A search among crystals that contain magnesium for a chosen band gap

r2SCAN calculations in VASP 6.6.1, done one candidate at a time, are used to find which of 16 crystals that contain magnesium has a band gap within 0.10 eV of 1.90 eV.

The following table collects the mean nearest-neighbour distance of the candidates, as obtained in earlier calculations.

| candidate | structure | mean nearest-neighbour distance (Å) |
|---|---|---|
| CsKMgSe2 | P-4m2 | 2.9983 |
| Mg2AlCuSe4 | I-42m | 2.4482 |
| MgTi2CdO6 | R3 | 1.9202 |
| MgMn6Sn6 | P6/mmm | 2.8288 |
| Mg3TeSeS | P3m1 | 2.5621 |
| Mg3ZnO4 | Pmmm | 2.0979 |
| MgO | P6_3mc | 1.9694 |
| MgZn6CdO8 | Pm | 1.9835 |
| MgZnO2 | Pmn2_1 | 1.9663 |
| MgMn6GeSn5 | P6mm | 2.7727 |
| MgScAu6 | P-6m2 | 2.9003 |
| Mg5ZnS6 | C2/m | 2.5750 |
| MgIn2SnAs4 | I-42m | 2.6216 |
| MgHf2Nb | Pmm2 | 3.0131 |
| MgCuP | P4/nmm | 2.4833 |
| La2MgWO6 | R-3 | 2.1052 |

Earlier results for crystals that contain magnesium show that those with a larger mean nearest-neighbour distance mostly have a smaller band gap, and we use this to guide the choice.

We start with MgTi2CdO6, which gives 3.41 eV. The result is too high. Going to a larger mean nearest-neighbour distance leads us to Mg2AlCuSe4 (mean nearest-neighbour distance 2.4482 Å), with a result of 1.96 eV. This crystal meets the target within the tolerance, and no further candidates need to be checked.